Goal: find the biaxial strain in the (0001) plane at which MgZn5O6 (P31m) has a density of 5.15 g/cm³, give or take 0.01 g/cm³. Method: SevenNet-l3i5+D3(BJ) in SevenNet 0.13.0. The settings we could run are -2.25, -1.5, -0.75 and 0 %. Nothing in between was computed.

At 0 % the result is 5.11 g/cm³.

The value so far is too low. Since stretching a crystal usually lowers its density, the next run goes to -0.75 %, which gives 5.15 g/cm³. That is within the tolerance, so the search stops here.